## Searching crystals that contain lead for a desired minimum direct gap

Among 12 crystals that contain lead, we look for one with a minimum direct gap of 4.960 eV, within 0.100 eV, calculating the minimum direct gap with PBE in VASP for one candidate at a time.

Earlier calculations give the volume per atom for every candidate, as summarised in the following table.

| candidate | structure | volume per atom (Å³) |
|---|---|---|
| Zr2Pb3O7 | I4/mmm | 15.5 |
| Mg3PbF8 | Pm-3m | 12.3 |
| Sr3Zr2PbO9 | P4/mmm | 14.9 |
| SnPb2O4 | I4/mmm | 15.7 |
| ZnPb3Te3Se | R3m | 40.3 |
| Pb4BiSb3O14 | R-3m | 14.9 |
| SnPbSeS | R3m | 27.6 |
| Ag2SiPbS4 | C2/m | 22.2 |
| La2SiPbO6 | I4/m | 13.8 |
| SrZr2PbO6 | Amm2 | 14.8 |
| GePbTeS | Pmmn | 27.3 |
| Pb6Te5O | C2/m | 33.1 |

Earlier work on crystals that contain lead shows that their volume per atom and minimum direct gap mostly move in opposite directions: a larger volume per atom tends to mean a smaller minimum direct gap. This informs our choice.

The search starts with GePbTeS, which gives 0.492 eV. The value lies below the target, so we move to Mg3PbF8, whose smaller volume per atom of 12.3 Å³ should help. It gives 4.982 eV. The result falls within the tolerance, so this is the crystal the search was after.